This part searches for a value of the strain along [11-20] under uniaxial stress that brings the volume per atom of Zn8TeS7 (P3m1) to 21.190 Å³. Results within 0.010 Å³ count as a match. The method is Stillinger-Weber, and the program is LAMMPS. The calculations can only be done at -1.2, 0, +1.2 and +2.4 %.

The search begins at 0 %. Here the result is 21.119 Å³.

So far the result is too low. Since stretching a crystal usually gives it more volume, the next setting should be +1.2 %. The run with +1.2 % gives 21.191 Å³.

The result matches 21.190 Å³ within the tolerance. So the search stops after two runs.

Interpolation between the runs suggests that 21.190 Å³ is reached exactly at about +1.18 %.